Using SCAN in VASP, the ionisation energy is calculated for one candidate after another, in order to find which of 11 films with (100) faces reaches 5.0 eV within 0.1 eV. The crystal structures had been relaxed with r2SCAN before these calculations.

The values of band gap from earlier calculations are collected in the following table.

```
candidate	crystal structure	film	band gap (eV)
MgTaNbO6(100)	P-42_1m	9.5 Å	3.22
CO2(100)	P4_12_12	8.1 Å	5.35
Ga2InSb3(100)	I-4m2	8.9 Å	0.53
Al4GaSb5(100)	Imm2	8.7 Å	0.91
HfO2(100)	Pca2_1	5.2 Å	4.53
Li2SO4(100)	P2_1/c	8.1 Å	6.64
In3SbAs2(100)	I-4m2	6.6 Å	0.40
AlIn2SbAs2(100)	Imm2	6.5 Å	0.47
LiGaO2(100)	Pna2_1	8.1 Å	2.35
Ba2SnPbO6(100)	I4/m	11.8 Å	0.48
In3SbAsP(100)	Imm2	8.9 Å	0.79
```

Among films with (100) faces, a larger band gap has in earlier results mostly gone with a higher ionisation energy, and the search is guided accordingly.

1. The first crystal calculated is In3SbAsP(100), with a result of 4.8 eV.
2. The value is too low. Taking Al4GaSb5(100) next, whose band gap is 0.91 eV and thus larger, gives 5.0 eV.

As this agrees with the target value of 5.0 eV within the tolerance, this crystal is the one sought.